Screening of crystals of space group P-6m2 that contain sulfur for a target minimum direct gap

This section describes a search among 11 crystals of space group P-6m2 that contain sulfur for a minimum direct gap of 1.4 eV (tolerance 0.1 eV). Candidates were calculated sequentially with PBE in VASP 6.6.1.

For reference, the values of volume per atom obtained in earlier calculations are summarised below for all candidates.

| candidate | volume per atom (Å³) |
|---|---|
| Sr3Se2S | 30.3 |
| Y2BeP2S | 25.1 |
| Ca2SeS | 30.4 |
| Sc2ZrS2N2 | 17.1 |
| Lu2Se2S | 28.3 |
| Y2ZrS2N2 | 18.9 |
| Y2Se2S | 30.1 |
| Y2MgS4 | 28.3 |
| Lu2BeP2S | 23.9 |
| Lu2ZrS2N2 | 18.2 |
| La2ZrS2N2 | 20.7 |

Earlier results for crystals of space group P-6m2 that contain sulfur show that those with a larger volume per atom mostly have a larger minimum direct gap, and this trend was used to guide the choice of candidates.

1. Starting with Lu2ZrS2N2, the calculated minimum direct gap is 1.2 eV.
2. This is too low, so a crystal with a larger volume per atom was chosen next: La2ZrS2N2, with a volume per atom of 20.7 Å³. It gives 0.4 eV.
3. Contrary to the expected trend, La2ZrS2N2 moves the result away from the target, so the volume per atom cannot be the sole guide. Since the result is too low, a candidate with a larger volume per atom was selected, namely Y2MgS4 (28.3 Å³), which gives 2.0 eV.
4. The last two results, connected by a straight line, point to a volume per atom of around 25.4 Å³. Of those remaining, Y2BeP2S lies nearest at 25.1 Å³ and yields 1.4 eV.

The target of 1.4 eV is met by Y2BeP2S, at 1.4 eV, after four runs in total.